## Screening films that contain gallium for a given work function

We search 10 films that contain gallium for a work function of 4.62 eV, within 0.03 eV. Each candidate is calculated in turn with PBE in CP2K 2026.2.

The mean nearest-neighbour distance of each candidate is known from earlier calculations. The values are listed below.

| candidate | crystal structure | film | mean nearest-neighbour distance (Å) |
|---|---|---|---|
| ZrGa3(100) | I4/mmm | 9.7 Å | 2.7700 |
| LaGaGe(11-20) | – | 8 Å, Ge at the surface | 2.7617 |
| Al7Ga2Pt6(10-10) | – | 11 Å, Ga at the surface | 2.4868 |
| GaAuGe(111) | – | 7 Å, Ge at the surface | 2.6564 |
| Y3Ga4Pb2(11-20) | – | 13 Å, Pb at the surface | 2.7658 |
| LaGaSi(11-20) | – | 8 Å, Si at the surface | 2.7300 |
| LaGa2(11-20) | P6/mmm | 10.7 Å | 2.8011 |
| Ga2Au(111) | – | 7 Å, Ga at the surface | 2.6736 |
| AlGaAu(111) | – | 7 Å, Al at the surface | 2.6255 |
| GaAlAs2(110) | P4/mmm | 10.7 Å | 2.5973 |

Among films that contain gallium, earlier results link a larger mean nearest-neighbour distance to a smaller work function in most cases. This guides the search.

1. The search begins with Al7Ga2Pt6(10-10), which gives a work function of 4.71 eV.
2. The result is too high. We turn to a larger mean nearest-neighbour distance and choose GaAlAs2(110) (2.5973 Å). It yields 4.62 eV.

This meets the target of 4.62 eV, so the search ends here.